### Searching crystals that contain hafnium for a target mean nearest-neighbour distance

Which of 11 crystals that contain hafnium has a mean nearest-neighbour distance of 2.30 Å, within 0.02 Å? We calculated the mean nearest-neighbour distance with PBEsol in VASP, one candidate at a time. Below, the candidates are listed with their known mean atomic mass.

```
candidate,mean atomic mass (u)
Hf3Nb2O10 (I4/mmm),59
ZrHfN (Pm),95
Hf6TaC4N3 (R3m),96
Hf3Al2W3C4 (P3m1),99
Zr2HfVN4 (C2/m),58
ZrHf2TiO8 (P-42m),52
Hf2TiGeO8 (P2),50
Hf2TiTaO8 (P2),59
ZrHf2Nb2N5 (Immm),70
Zr2HfC (P6_3/mmc),93
BaHfPt2Bi2 (R3m),187
```

The choice of candidates followed a trend from earlier results for crystals that contain hafnium. In these, the mean atomic mass and the mean nearest-neighbour distance mostly rise together.

The first candidate is Hf6TaC4N3. Its mean nearest-neighbour distance is 2.25 Å. The value is too low. The next candidate, Hf3Al2W3C4, has a higher mean atomic mass of 99 u and gives 2.29 Å. Its value matches 2.30 Å within the tolerance, so this crystal is the one we looked for.